Question: at which strain along [010] under uniaxial stress does the volume per atom of W3MoSe6S2 (Pm) reach 18.879 Å³, within 0.030 Å³? Calculations with GFN1-xTB in tblite 0.8.0 answer it. Only the settings 0, +1.5, +3 and +4.5 % are available for runs.

At 0 % the first run gives 18.487 Å³. The result so far is too low. As stretching a crystal usually gives it more volume, the search moves to +1.5 %, which yields 18.691 Å³.

Drawing a straight line through the last two results puts the target near +2.9 %. The run at +3 %, the nearest setting, gives 18.889 Å³. This lies within the tolerance of the target, so no further run is needed. Total: three runs.